The aim is to find, among 9 films that contain arsenic, one with an ionisation energy of 4.0 eV, to within 0.1 eV. The ionisation energy is calculated with r2SCAN in VASP, one candidate at a time.

Earlier calculations supply the band gap for the candidates, tabulated here.

\begin{tabular}{lrrr}
\hline
candidate & crystal structure & film & band gap (eV) \\
\hline
CaAgAs(11-20) & P6\_3/mmc & 8.8 Å & 0.50 \\
Ga3In2As5(010) & Cm & 6.2 Å & 0.60 \\
Ga5As3P2(100) & Imm2 & 7.9 Å & 1.39 \\
Al2GaAs2P(010) & Imm2 & 17.8 Å & 1.34 \\
AlInAs2(11-20) & P3m1 & 12.4 Å & 1.46 \\
AlCdAsSe(11-20) & R3m & 4.1 Å & 2.58 \\
AlGa2SbAs2(11-20) & P3m1 & 4.1 Å & 1.81 \\
GaAs(10-10) & wurtzite & 6.9 Å & 1.44 \\
Al4GaSb4As(010) & Cm & 4.3 Å & 1.75 \\
\hline
\end{tabular}

Among films that contain arsenic, a larger band gap has mostly gone with a higher ionisation energy in earlier results. The choice follows this.

Starting with AlCdAsSe(11-20), the calculated ionisation energy is 6.0 eV. As the value is above the target, CaAgAs(11-20) is chosen next for its smaller band gap of 0.50 eV. It yields 4.0 eV. This crystal is the one sought, and the search ends.